For AlBPN (P3m1), the biaxial strain in the (0001) plane was sought at which the volume per atom equals 11.570 Å³ to within 0.040 Å³, using CP2K with LDA. Of all conceivable settings, runs are possible only at -2, -1, 0, +1 and +2 %.

The first run, at 0 %, gave 11.162 Å³. As the result is too low and stretching a crystal usually gives it more volume, the search was moved accordingly. With +2 %, 11.548 Å³ was obtained. With this result inside the tolerance, the search was concluded after two runs.